**Search over strain along [001] under uniaxial stress for the volume per atom of InNi2Sb (Pmn2_1)**

This search looks for the strain along [001] under uniaxial stress that gives InNi2Sb (Pmn2_1) a volume per atom of 15.97 Å³, with a tolerance of 0.01 Å³. All runs use PBEsol in VASP 6.6.1. The available settings are limited to -4.5, -3, -1.5 and 0 %.

The first run, at 0 %, gives 16.05 Å³. So far the value was too high. The next setting, −3 %, lies on the side indicated by the fact that stretching a crystal usually gives it more volume. Its result was 15.92 Å³. By a straight line through the two latest values, the target lies at about −1.8 %. At −1.5 %, the nearest setting, the result is 15.97 Å³. This lies within the tolerance of the target, so the search ends.